At which biaxial strain in the (110) plane does the minimum direct gap of PbTiO3 (P4mm) reach 2.44 eV, within 0.01 eV? We answered this with calculations using PBEsol in Quantum ESPRESSO 7.5. Calculations are available only at -2, -1, 0, +1 and +2 %, so the answer is limited to these settings.

Starting at 0 %, we obtain 2.36 eV.

This is too low, and since one run does not show which way to go, we made a second run at +1 %, which gives 2.42 eV.

The change was in the right direction but too small, and the next run, at +2 %, goes further. It gives 2.45 eV.

That is close enough to the target, 2.44 eV, and the search stops here after three runs.

By interpolation between the runs, 2.44 eV itself corresponds to about +1.67 %.